The strain along [001] under uniaxial stress is varied until the transverse strain of TaP (I4_1md) lies within 0.050 % of -0.263 %. The transverse strain is obtained with PET-OMAD-S+D3(BJ) in UPET. Only the settings -2, -1, +1 and +2 % are available for calculation.

A first calculation at -1 % gives 0.277 %. The last result was too high. The relevant physical fact is that a crystal that is stretched in one direction usually shrinks across it. Accordingly, +2 % was chosen next. This run gave -0.541 %. From a straight line through the last two results, the target lies at about +1.0 %. The next run is at +1 % and gives -0.270 %. The target is met within the tolerance. The search ends with this run.

All runs described above are collected in the following table in chronological order.

<table>
<tr><th>strain (%)</th><th>transverse strain (%)</th></tr>
<tr><td>-1</td><td>0.277</td></tr>
<tr><td>2</td><td>-0.541</td></tr>
<tr><td>1</td><td>-0.270</td></tr>
</table>